## A target longitudinal speed of sound among crystals that contain oxygen

The aim is a longitudinal speed of sound of 7.06 km/s (within 0.10 km/s) among 12 crystals that contain oxygen. SevenNet-l3i5 calculations in SevenNet 0.13.0 treat one candidate at a time.

The mean atomic mass of each candidate is already known and listed below.

| candidate | structure | mean atomic mass (u) |
|---|---|---|
| YAlO3 | R3 | 32.78 |
| AlInO3 | C2/m | 37.96 |
| Ba2TaRuO6 | Fm-3m | 65.27 |
| ScAlO3 | R3c | 23.99 |
| Zr3Hf3O2 | P312 | 105.14 |
| Mg3ZnSi2O8 | Pmc2_1 | 23.03 |
| BaTaNO2 | P4mm | 72.86 |
| LiHfTiBiO6 | R3 | 53.83 |
| LuNbGe2O8 | I-4m2 | 45.09 |
| ScAlIn2O6 | R-3 | 39.76 |
| SbAsO5 | C2/c | 39.53 |
| Ba2GePbO6 | P4/mmm | 65.05 |

For crystals that contain oxygen, earlier results show that a higher mean atomic mass mostly goes with a lower longitudinal speed of sound. This trend guides the choice of the next candidate.

The first candidate, SbAsO5, gives a longitudinal speed of sound of 5.18 km/s.

A lower mean atomic mass is needed, and Mg3ZnSi2O8 (23.03 u) is calculated next, returning 7.38 km/s.

From a straight line through the two latest points, the target lies near a mean atomic mass of 25.43 u. We calculate ScAlO3, at 23.99 u, and obtain 8.88 km/s.

Against expectation, ScAlO3 moves the result away from the target, so more than mean atomic mass is at work. The search proceeds. A higher mean atomic mass is needed, and AlInO3 (37.96 u) is calculated next, returning 6.54 km/s.

Next comes YAlO3, whose mean atomic mass of 32.78 u is closest to the linear estimate of 34.86 u. Its result is 7.12 km/s.

This identifies the crystal sought, which concludes the search.